This brief searches 11 crystals that contain cadmium for one whose effective hole mass is 0.180 mₑ, to within 0.010 mₑ. Each candidate is calculated in turn with PBEsol, using VASP 6.6.1. Earlier calculations give the minimum direct gap for every candidate, as shown in the table.

| candidate | structure | minimum direct gap (eV) |
|---|---|---|
| Zn3CdTe4 | Cm | 1.0 |
| Cd3TeSeS | Imm2 | 0.4 |
| Zn4Cd4Te7Se | P3m1 | 0.8 |
| ZnCd2Te2Se | I-4m2 | 0.6 |
| MgBeCd2Te4 | P3m1 | 1.2 |
| Cs2CdPbI6 | Fm-3m | 1.6 |
| Cd2Si2AsP3 | C2 | 1.2 |
| MgZnCd2Se4 | P222_1 | 1.1 |
| Zn2CdTe3 | P6_3mc | 0.8 |
| Zn2CdSnO4 | Imm2 | 1.1 |
| CdGeN2 | R-3m | 1.0 |

For crystals that contain cadmium, earlier results suggest that the minimum direct gap and the effective hole mass tend to rise together. Candidates with a larger minimum direct gap are therefore expected to have a larger effective hole mass.

Calculating Zn2CdSnO4 first gives an effective hole mass of 0.390 mₑ.

Since the value is too high, we turn to Zn4Cd4Te7Se, with a smaller minimum direct gap of 0.8 eV. The result is 0.183 mₑ.

That matches the target of 0.180 mₑ, so this is the crystal that was sought.